For Al4CoIr (Cmmm), which strain along [100] under uniaxial stress brings the density to 6.218 g/cm³, within 0.005 g/cm³? We calculate it with MACE-MPA-0, using MACE. The settings we can actually compute are -1.5, -0.75, 0, +0.75 and +1.5 %, and no others.

The first run, at +0.75 %, gives 6.191 g/cm³. So far the result is too low. The physics helps here: stretching a crystal usually lowers its density. Following that, we run 0 % and obtain 6.215 g/cm³. The result matches 6.218 g/cm³ within the tolerance, which ends the search after two runs.